Among 11 crystals of space group P2_1/m, I looked for one with a formation energy of -1.12 eV/atom to within 0.06 eV/atom, running PBEsol in Quantum ESPRESSO on one candidate after the other.

For each candidate, the mean nearest-neighbour distance from earlier calculations is as follows.

| candidate | mean nearest-neighbour distance (Å) |
|---|---|
| RbClO3 | 1.79 |
| Ta3VC4 | 2.16 |
| ZrTaSi2 | 2.54 |
| BaCSIN | 2.07 |
| ZrVSi2 | 2.49 |
| KClO3 | 1.76 |
| ZrNb | 2.83 |
| BaCSNCl | 1.99 |
| YHO2 | 1.62 |
| NaClO3 | 1.69 |
| WMoO6 | 1.82 |

The choice follows a trend seen in earlier results for crystals of space group P2_1/m: those with a larger mean nearest-neighbour distance mostly have a higher formation energy as well. The search begins with ZrVSi2, which gives -0.65 eV/atom. That is too high, so the next pick has a smaller mean nearest-neighbour distance: BaCSIN, with 2.07 Å. It gives -0.95 eV/atom. Drawing a straight line through the last two results gives a mean nearest-neighbour distance of roughly 1.83 Å. The closest remaining match is WMoO6 at 1.82 Å, with a result of -2.08 eV/atom. From the last two results, the linear estimate is a mean nearest-neighbour distance of about 2.03 Å. Among those left, BaCSNCl is nearest with 1.99 Å. It gives -1.14 eV/atom. That result is within the tolerance of the target, so this is the crystal the search was after.